# Tuning the mean nearest-neighbour distance of CdZnS2 (P3m1) by biaxial strain in the (0001) plane

We look for the biaxial strain in the (0001) plane that brings the mean nearest-neighbour distance of CdZnS2 (P3m1) to 2.3916 Å, to within 0.0006 Å, with Stillinger-Weber calculations run in LAMMPS. Only -0.5, 0, +0.5 and +1 % are available as settings for the runs.

We start at 0 % and obtain 2.3952 Å.

The value so far is too high. Since stretching a crystal usually moves its atoms apart, the next setting is −0.5 %, which gives 2.3914 Å.

The result is close enough to 2.3916 Å, and the search ends here.

Between the runs, interpolation gives about −0.474 % for a value of exactly 2.3916 Å.